For Ba2FePbO6 (Fm-3m), we seek the pressure at which the mean nearest-neighbour distance comes to 2.1281 Å within 0.0020 Å, using PBEsol calculations in Quantum ESPRESSO. Calculations are available only at 0, 3, 6, 9 and 12 GPa, so the answer must be chosen from these settings.

In the first run, at 12 GPa, the value obtained is 2.0810 Å. It is known that pressure usually brings the atoms closer together. The present value is too low, so the search moves to 9 GPa and obtains 2.0913 Å. From a linear estimate based on the last two runs, the target should lie near -1.7 GPa. The run at 0 GPa, the nearest available setting, gives 2.1271 Å. The target of 2.1281 Å is thereby reached within the tolerance, after three runs in total.